There are 13 crystals that contain caesium. We need one with a refractive index of 1.793 within 0.020. Each candidate is run separately with PBE in Quantum ESPRESSO. All geometries come from a prior relaxation with PBEsol.

Band gap for each candidate, known from earlier calculations:

```
candidate          structure  band gap (eV)
Cs2AgSbCl6             Fm-3m            1.2
CsH                rock salt            2.3
Cs2IBr               Heusler            4.3
Cs3RbH4                Pm-3m            1.8
Cs2BrCl              Heusler            5.0
Cs2BrF               Heusler            5.0
CsRb3H4                Pm-3m            2.4
CsRbH2                P4/mmm            2.1
Cs2TeCl6               Fm-3m            2.6
CsKH2F4                 I422            6.6
CsKAgSbCl6             F-43m            1.2
CsCdCl3     cubic perovskite            1.8
Cs2AlAgF6              Fm-3m            3.5
```

The choice follows a trend seen in earlier results. For crystals that contain caesium, those with a larger band gap mostly have a lower refractive index. The first run is on Cs2BrCl. It gives 1.736. Below target. Next candidate: Cs2IBr, whose band gap is smaller at 4.3 eV. Result: 1.806. This is the crystal that was looked for. The search ends after two runs.